## Tuning the lattice parameter a of Sc2PBr (P4/mmm) by varying the pressure

The question is at which pressure the lattice parameter a of Sc2PBr (P4/mmm) reaches 4.570 Å, within 0.008 Å. I answered it with PBEsol calculations in GPAW. Runs are restricted to the following settings: 0, 4, 8 and 12 GPa.

The first run is at 12 GPa and gives 4.549 Å. So far the value is too low. The next setting follows from the fact that pressure usually shortens the lattice parameters, which points to 8 GPa. Its result is 4.590 Å. No available setting hits 4.570 Å within the tolerance. The target falls between 8 GPa and 12 GPa, and of these 8 GPa comes closest with 4.590 Å. Linear interpolation between them puts the target at roughly 10.0 GPa.